Take Ge6Te3Se2S (C2/m). We change its pressure until the density is 6.14 g/cm³, within 0.01 g/cm³. The calculations are PBEsol, done in VASP 6.6.1. There are runs at 0, 0.5, 1 and 1.5 GPa. Those are the only settings we can use.

At 0 GPa, the first run gives 6.04 g/cm³. The value came out too low. What we know is that pressure raises the density. So 0.5 GPa is the sensible next step. It gives 6.09 g/cm³.

Use the last two points for a linear estimate. That gives about 1.00 GPa. The available setting nearest to it is 1 GPa, with 6.14 g/cm³. This meets the target 6.14 g/cm³ within the tolerance. No more runs are needed.